**Screening films with (110) faces for a target ionisation energy**

Among 13 films with (110) faces, the one with an ionisation energy of 8.2 eV, within 0.1 eV, was sought by calculating one candidate after another with PBEsol in VASP 6.6.1. For each candidate, the band gap is already known from previous calculations and is shown below.

| candidate | crystal structure | film | band gap (eV) |
|---|---|---|---|
| InBi(110) | zinc blende | 4.7 Å | 0.7 |
| Si(110) | Ia-3 | 9.3 Å, H-capped | 0.4 |
| InAlN2(110) | I-42d | 8.3 Å | 0.9 |
| Ga2BiSb(110) | – | 9 Å, Sb at the surface | 0.3 |
| Mg3ZnO4(110) | – | 12 Å, Zn at the surface | 1.3 |
| RbI(110) | CsCl type | 18.5 Å | 3.2 |
| Li3Al3Cl2F10(110) | – | 9 Å, Cl at the surface | 5.3 |
| CdTe(110) | zinc blende | 20.6 Å | 1.0 |
| CsBr(110) | CsCl type | 6.0 Å | 4.0 |
| SiO2(110) | C222_1 | 13.0 Å | 1.6 |
| GeSn(110) | zinc blende | 8.7 Å, H-capped | 0.7 |
| SiGe(110) | C2/c | 9.9 Å, H-capped | 1.3 |
| GeSe2(110) | I-42d | 8.2 Å | 1.5 |

Since earlier results for films with (110) faces mostly pair a larger band gap with a higher ionisation energy, candidates were chosen with this in mind. The search begins with CsBr(110), which gives an ionisation energy of 5.3 eV. To raise the value, the search moves to a larger band gap and takes Li3Al3Cl2F10(110) (5.3 eV), which gives 8.2 eV. This is the crystal that was sought, and the search ends here.